**Finding the biaxial strain in the (0001) plane that gives AlB2PN2 (P3m1) the wanted density**

Question: at which biaxial strain in the (0001) plane does AlB2PN2 (P3m1) reach a density of 3.04 g/cm³, to within 0.01 g/cm³? The answer comes from LAK calculations run in VASP. The available runs cover -1.5, -0.75, 0, +0.75 and +1.5 %, and nothing in between or beyond.

We start at 0 %, which gives 3.07 g/cm³. The value so far is too high. Since stretching a crystal usually lowers its density, the next setting to try is +0.75 %, which gives 3.04 g/cm³. That counts as a match for the target, and the search ends here after two runs.